Using r2SCAN+D3(BJ) in VASP 6.6.1, I look for the biaxial strain in the (0001) plane at which ZrHfTe2Se2 (P-3m1) reaches a mean nearest-neighbour distance of 2.7942 Å, within 0.0020 Å. The settings I can compute are limited to -1.5, 0, +1.5 and +3 %.

The first run, at 0 %, gives 2.7836 Å.

My current result is too low, and stretching a crystal usually moves its atoms apart. I therefore chose +1.5 % and obtained 2.7947 Å.

The value is close enough to 2.7942 Å, so I end the search after two runs.